At which biaxial strain in the (0001) plane does the volume per atom of Cd2Hg2Te3Se (R3m) come to 32.08 Å³, within 0.04 Å³? To answer this, Stillinger-Weber calculations are run in LAMMPS at several settings. Runs are available only at the following settings: -0.75, 0, +0.75 and +1.5 %.

The starting point is 0 %, and the result there is 32.34 Å³. Because stretching a crystal usually gives it more volume, and the value so far is too high, the workflow moves to −0.75 %. This run gives 32.05 Å³. The target of 32.08 Å³ is reached at −0.75 %, where the result is 32.05 Å³.